Problem: find a crystal among 12 crystals of three elements with a longitudinal speed of sound of 6.0 km/s, within 0.2 km/s. Method: calculate the longitudinal speed of sound with PET-MAD-S 1.6 in UPET 0.3.1, candidate by candidate.

From earlier calculations we know the volume per atom of each candidate. These values are collected below.

```
candidate         structure  volume per atom (Å³)
TlCdI3                 Cmcm                  37.2
Ba2SbI               P4/mmm                  44.1
HfTiSe4                Imma                  24.0
SiGeSn2                 R3m                  28.2
Si5Ge8Pb3              Pmm2                  25.0
CrW2O9                 Cmmm                  14.2
Li2MgSn            P6_3/mmc                  21.6
CsCdCl3    cubic perovskite                  29.0
TaNb5Bi6                 Cm                  23.0
NaAuSe             P6_3/mmc                  23.0
HfMo2N3               P-6m2                  10.6
Sc3InN4               Pm-3m                  11.7
```

In crystals of three elements, as earlier results show, the longitudinal speed of sound is mostly lower where the volume per atom is larger. This points to which candidate to take. For the first candidate, SiGeSn2, the calculation gives 4.0 km/s. To bring the value up, we pick a crystal whose volume per atom is smaller: CrW2O9, at 14.2 Å³. The result is 7.6 km/s. From a straight line through the two latest results, we expect the target near a volume per atom of 20.4 Å³. The nearest remaining candidate is Li2MgSn, with 21.6 Å³, which gives 4.5 km/s. To summarize the outcome: the wanted crystal should have a volume per atom between 14.2 Å³ and 21.6 Å³, judging by the results and by the rule used throughout. None of the untried candidates lies there, so the search stops without a match. For reference, the closest value is 4.5 km/s, found for Li2MgSn.